Crystals that contain nitrogen: screening by Debye temperature

Calculations with PET-OMat-S in UPET are used to identify, among 12 crystals that contain nitrogen, a crystal with a Debye temperature of 699.5 K, within 10.0 K. Candidates are taken one at a time. For each candidate, the volume per atom has been determined in earlier calculations:

| candidate | volume per atom (Å³) |
|---|---|
| Hf4AlN3 (P6_3/mmc) | 13.8 |
| AlIn5N6 (P31m) | 15.0 |
| Hf2SiN4 (Imma) | 11.7 |
| CrMoN2 (P-3m1) | 9.3 |
| HfTaNbN3 (P3m1) | 11.2 |
| AlGaIn2N4 (P-42m) | 13.5 |
| Nb3CrC2N2 (Cm) | 10.7 |
| CrMo2N3 (Cmc2_1) | 9.5 |
| HfTiN2 (P4/mmm) | 10.8 |
| Al2GaIn2N5 (R3m) | 13.0 |
| TaW3N4 (P-3m1) | 10.5 |
| TaNb4N5 (Amm2) | 11.1 |

Earlier results for crystals that contain nitrogen show that a larger volume per atom mostly goes with a lower Debye temperature. This tendency guided the choice of candidates. For the first candidate, AlGaIn2N4, the Debye temperature comes out as 515.8 K. The value falls short of the target. The next candidate therefore has a smaller volume per atom: TaNb4N5, at 11.1 Å³, which gives 707.8 K. This crystal is therefore the one sought.